This entry seeks the biaxial strain in the (0001) plane at which In4Se3S (R3m) has a mean nearest-neighbour distance of 2.620 Å. A deviation of 0.001 Å is accepted. The runs use PBE+D3(BJ) in VASP. The permitted settings are -2.4, -1.6, -0.8 and 0 %. Runs at other settings are not possible.

The first run, at −2.4 %, gives 2.613 Å.
The value so far is too low. It is known that stretching a crystal usually moves its atoms apart. The next setting is chosen on the side this points to. That setting is −1.6 %. It gives 2.620 Å.
The tolerance is met. The search is complete after two runs.